Among 13 crystals that contain boron, one with a formation energy of -0.31 eV/atom is sought. The tolerance is 0.03 eV/atom. Calculations run one by one with SIESTA and RPBE. The mean nearest-neighbour distance of every candidate is known from earlier calculations. It is listed below.

| candidate | mean nearest-neighbour distance (Å) |
|---|---|
| B2PN (P-4m2) | 1.750 |
| B2PN (P3m1) | 1.708 |
| In3B5C (Amm2) | 1.976 |
| OsB2 (Pmmn) | 1.954 |
| Os2BSb (P2_1) | 2.257 |
| ReB2 (Pmmn) | 1.954 |
| BSb (zinc blende) | 2.314 |
| InB6Sb7 (R3m) | 2.360 |
| B2SbP (P3m1) | 2.071 |
| Fe2BSb (P2_1) | 2.203 |
| BN (wurtzite) | 1.572 |
| Mg3B5C (Amm2) | 1.981 |
| Ru2BSb (P2_1) | 2.252 |

Earlier results for crystals that contain boron show a trend. Those with a larger mean nearest-neighbour distance mostly have a higher formation energy. This guides the choice of candidate. The calculation for Ru2BSb comes first. Its formation energy is 0.22 eV/atom. This is above the target. The next candidate should have a smaller mean nearest-neighbour distance. The choice is Mg3B5C (1.981 Å), which gives -0.10 eV/atom. The linear estimate from the last two results is a mean nearest-neighbour distance of roughly 1.803 Å. B2PN (P-4m2), with 1.750 Å, is the closest of those left, and its result is -0.32 eV/atom. The crystal matches the target within the tolerance. No further candidates are needed.